RbCaInP2 (P-4m2): adjusting biaxial strain in the (001) plane to reach a prescribed in-plane stress

This search seeks the biaxial strain in the (001) plane for which RbCaInP2 (P-4m2) has an in-plane stress of −1.80 GPa, with a tolerance of 0.20 GPa. Each run is a PBEsol calculation performed in VASP. Calculations are available only at the following settings: -2.4, -1.2, +1.2 and +2.4 %.

The initial setting is −1.2 %. This gives −0.82 GPa. The result up to this point is too high. Given that more stretching needs more tensile stress, the setting −2.4 % is examined next. It gives −1.73 GPa. This value satisfies the tolerance, and the search therefore ends.